Screening crystals that contain antimony by density of states near the Fermi level

Goal: among 13 crystals that contain antimony, one with a density of states near the Fermi level of 0.51 states/eV per atom, within 0.02 states/eV per atom. Candidates run one by one with PBE+D3(BJ) in Quantum ESPRESSO. Each candidate already has a calculated mean nearest-neighbour distance, listed below.

```
candidate           mean nearest-neighbour distance (Å)
BiSb (zinc blende)                                3.048
B3SbN4 (Imm2)                                     1.481
AlBSb2 (P-3m1)                                    2.287
CuSbSe2 (P4mm)                                    2.543
In3Sb2N (Immm)                                    2.574
GaCuSb2S5 (P3m1)                                  2.554
GaBSbN (P-6m2)                                    2.024
GaCuSb2Se5 (P3m1)                                 2.695
Al2B2SbN3 (R3m)                                   1.790
CuSbI2Cl2 (P3m1)                                  2.802
GaCuSb2Te5 (P3m1)                                 2.892
GaSbAs2 (P3m1)                                    2.538
Hg6SbP (P-6m2)                                    3.041
```

The choice is guided by earlier results for crystals that contain antimony: where the mean nearest-neighbour distance is larger, the density of states near the Fermi level is mostly higher.

First candidate: GaCuSb2Te5, density of states near the Fermi level 0.29 states/eV per atom. The result is too low, so BiSb follows, its mean nearest-neighbour distance larger at 3.048 Å. Result 0.50 states/eV per atom. It is within tolerance, so this is the crystal sought.